The aim is to find the strain along [111] under uniaxial stress at which Ba (bcc) has a volume per atom of 57.15 Å³, to within 0.10 Å³. Calculations use optB86b-vdW in VASP. The choice of setting is limited to -2.4, -1.2, 0, +1.2 and +2.4 %.

The first run, at 0 %, gives 58.41 Å³.

So far the value is too high. We know that stretching a crystal usually gives it more volume. The search therefore moves to -1.2 % and obtains 57.80 Å³.

A linear estimate from the last two runs puts the target near -2.5 %. We run at -2.4 %, the closest setting, and get 57.18 Å³.

This value is within the tolerance of the target. The search took three runs in total.